## Looking for a target mean nearest-neighbour distance among crystals of space group Pm that contain carbon

So we have 12 crystals of space group Pm that contain carbon to pick from. Target mean nearest-neighbour distance: 2.1500 Å, tolerance 0.0100 Å. Calculations are PBEsol in the unnamed plane-wave code, one crystal at a time.

For each candidate we already know the mean atomic mass. Here it is:

```
candidate    mean atomic mass (u)
TiTaNbCN2                      60
Si3C                           24
Ta2AlCN2                       71
Si7GeC8                        23
Si7SnC8                        26
Si4Ge3Sn4C5                    54
GeSn2Pb4C                     144
Si4GeSn2C                      54
Ta2RuCN2                       84
Si7PbC8                        31
ScRh6Te2C2                     86
ZrSi7C8                        24
```

Earlier results for crystals of space group Pm that contain carbon show a pattern. Those with a higher mean atomic mass mostly have a larger mean nearest-neighbour distance. We use that to pick the next candidate. The first run is ZrSi7C8, and it gives 1.8949 Å. Below target. Next is Ta2AlCN2, whose mean atomic mass is higher, at 71 u. We get 2.0673 Å. A linear estimate from the last two results says: mean atomic mass near 94 u. The nearest candidate left is ScRh6Te2C2, with 86 u. Result: 2.1524 Å. This crystal fits. The search ends here.